Calculations with r2SCAN+D3(BJ) in GPAW are performed on one candidate at a time to find which of 11 films that contain phosphorus has an ionisation energy of 5.67 eV, within 0.03 eV. Prior to these calculations, the structures were relaxed with PBE. Earlier calculations provide the band gap for each candidate, as summarized below.

```
candidate           crystal structure                    film  band gap (eV)
Al3Ga2As3P2(100)                 Imm2                   8.0 Å          1.540
AlGaTlP3(010)                    Imm2                   6.0 Å          0.605
Na2InCuP2(001)                      –  7 Å, Na at the surface          0.463
GaInAsP(11-20)                   P3m1                   6.2 Å          1.319
Ga4BiSbP2(11-20)                    –  8 Å, Bi at the surface          1.202
Al2GaP3(100)                    I-4m2                   7.8 Å          1.694
Al5Ga5As6P4(11-20)                  –  10 Å, P at the surface          1.153
AlB2AsP2(11-20)                  P3m1                   8.7 Å          0.751
B6P(0001)                        R-3m                   7.9 Å          1.473
ZnGeP2(110)                     I-42d                   7.8 Å          0.875
Al2GaP2N(100)                   I-4m2                   7.3 Å          1.262
```

Earlier results indicate that, within films that contain phosphorus, the ionisation energy mostly rises with the band gap: those with a larger band gap have a higher ionisation energy. The search was directed on this basis.

The first crystal examined is AlB2AsP2(11-20), and its ionisation energy is 5.33 eV. This result is too low, so a crystal with a larger band gap is taken next: ZnGeP2(110), with a band gap of 0.875 eV. It gives 5.56 eV. The value is too low, and Al5Ga5As6P4(11-20), having a larger band gap of 1.153 eV, is therefore examined. It gives 5.55 eV. The result for Al5Ga5As6P4(11-20) moved away from the target, contrary to the rule of thumb, so the band gap alone does not decide the outcome. The search is nevertheless continued. To raise the result, a crystal with a larger band gap is selected: Ga4BiSbP2(11-20) (1.202 eV). Its calculation yields 4.86 eV. The rule of thumb is not borne out by Ga4BiSbP2(11-20), whose result lies further from the target. Factors other than the band gap are evidently involved, and further candidates are calculated. To raise the result, a crystal with a larger band gap is selected: Al3Ga2As3P2(100) (1.540 eV). Its calculation yields 5.65 eV. The target of 5.67 eV is reached within the tolerance, and the search was completed after five runs with this crystal.